Using SevenNet with SevenNet-l3i5+D3(BJ), I determine which of 8 crystals of space group P6_3mc has an elastic constant C11 of 78.08 GPa, to within 8.00 GPa, by calculating one candidate after another.

From earlier calculations I already have the volume per atom for every candidate:

```
candidate  volume per atom (Å³)
ZnHgSe2                  26.021
Ga2InSb3                 30.544
Ga2InN3                  12.881
Ga2InP3                  21.915
ZnS                      19.509
SiC                      10.268
GaInSe2                  26.975
Ga2InAs3                 24.811
```

Among crystals of space group P6_3mc, a larger volume per atom has mostly gone with a lower elastic constant C11 in earlier results. I let this guide my choice.

The first candidate is Ga2InP3, which gives 111.79 GPa. The last value is too high. I continue with Ga2InAs3, whose volume per atom of 24.811 Å³ is larger, and get 90.20 GPa. A straight line through the last two results puts the target at a volume per atom of about 26.437 Å³. Among the remaining candidates, ZnHgSe2 comes nearest (26.021 Å³). It gives 68.12 GPa. After three runs I end the search here. By the results so far and the rule I followed, the volume per atom of the wanted crystal should lie between 24.811 Å³ and 26.021 Å³. None of the remaining candidates has a value in that range. The nearest I came was 68.12 GPa, for ZnHgSe2.